**Ca3HfTiO7 (I4mm): finding the right pressure for a target lattice parameter a**

Looking for the pressure that puts the lattice parameter a of Ca3HfTiO7 (I4mm) at 3.881 Å to within 0.006 Å, using PBEsol calculations in VASP. The available settings are limited to 0, 4, 8, 12 and 16 GPa, and the answer must be sought among these.

At 0 GPa the first run comes out at 3.966 Å. 4 GPa is the next setting to try, since the current value is too high and pressure usually shortens the lattice parameters. It comes out at 3.934 Å. The linear estimate says about 10.6 GPa. We ran the nearest available setting, 12 GPa, and got 3.878 Å. This falls within the tolerance of the target, and the search ends after three runs.